## Step by step: choosing the share of Ge replaced by C for a wanted mean nearest-neighbour distance in GeSn (zinc blende)

Our goal was a mean nearest-neighbour distance of 2.4245 Å, within 0.0200 Å, for GeSn (zinc blende). The question was which share of Ge replaced by C gave this, and we found out by calculation with PBEsol in VASP 6.6.1. We restricted ourselves to 0, 25, 50, 75 and 100 %, because no calculations could be carried out at any other setting.

The first run, at 100 %, gave 2.1798 Å. We had started at one end of the range, and the result there was already too low. Because no setting lay further out on that side, the search could only continue in the other direction. The next run used 75 % and returned 2.2748 Å. A linear estimate from the last two runs put the target near 36 %. We used 25 %, the closest setting we could take, and obtained 2.4132 Å. This was within the tolerance, so the search stopped here.

To review the procedure, the table below shows every run in the order in which it was performed.

| share replaced (%) | mean nearest-neighbour distance (Å) |
|---|---|
| 100 | 2.1798 |
| 75 | 2.2748 |
| 25 | 2.4132 |